We search 13 crystals that contain scandium for a formation energy of -3.1094 eV/atom. The tolerance is 0.0800 eV/atom. Candidates are calculated one at a time with PBEsol in VASP 6.6.1.

Previous calculations already give one property for each candidate. That property is the mean nearest-neighbour distance. The table shows it.

```
candidate,structure,mean nearest-neighbour distance (Å)
PrSc3B4O12,R32,1.5354
ScAlN2,P2/m,2.1027
Li6ScPb,R-3m,2.7708
Sc3In2N5,C2/m,2.2349
Sc7AlN8,C2/m,2.1906
RbScRu2O6,I-42m,2.0438
Sc2Al3Ga3N8,Pm,1.9325
Sc6FeTe2,P-62m,2.7911
Li3ScPd4,Im-3m,2.6309
ScTaS2O2,R-3m,2.2197
Sc2GeTe2Se2,P1,2.7051
ScInTl2F6,Fm-3m,2.3009
ScTaGa2Pd2,Pmc2_1,2.5792
```

Earlier results for crystals that contain scandium show a trend. Those with a larger mean nearest-neighbour distance mostly have a higher formation energy. We use this to guide the choice.

First candidate: Li3ScPd4, with a formation energy of -0.5517 eV/atom.

Above the target, so we move to a smaller mean nearest-neighbour distance. PrSc3B4O12 (1.5354 Å) yields -3.1026 eV/atom.

This is the crystal we were looking for. Its result matches the target, -3.1094 eV/atom.